Selecting among crystals of three elements by mean nearest-neighbour distance

Which of 12 crystals of three elements has a mean nearest-neighbour distance of 2.18 Å, within 0.04 Å? The candidates were calculated one at a time with LDA in GPAW to answer this.

Known values of the mean atomic mass for all candidates are collected in the following table.

| candidate | mean atomic mass (u) |
|---|---|
| VInO4 (Cmcm) | 38.3 |
| Au4BrN (P-43m) | 147.0 |
| BaTiO3 (P4mm) | 46.6 |
| Ga2AsP (Ima2) | 61.3 |
| YCo3B2 (P6/mmm) | 47.9 |
| CuScO2 (P6_3/mmc) | 35.1 |
| HfCo2Si2 (I4/mmm) | 70.5 |
| RbAlO2 (Fd-3m) | 36.1 |
| LiScO2 (P4_12_12) | 21.0 |
| SnPbTe2 (P4/nmm) | 145.3 |
| PbSnS2 (P4/nmm) | 97.5 |
| HgPb3F8 (Pm-3m) | 81.2 |

For crystals of three elements, previous results indicate that the mean nearest-neighbour distance is mostly larger when the mean atomic mass is higher, and the search made use of this.

For HgPb3F8, the first candidate, the calculated mean nearest-neighbour distance is 2.42 Å. The value is too high, which points to a crystal with a lower mean atomic mass, and YCo3B2, whose mean atomic mass is 47.9 u, yields 2.18 Å. YCo3B2 meets the target with 2.18 Å, close to 2.18 Å, after two runs in all.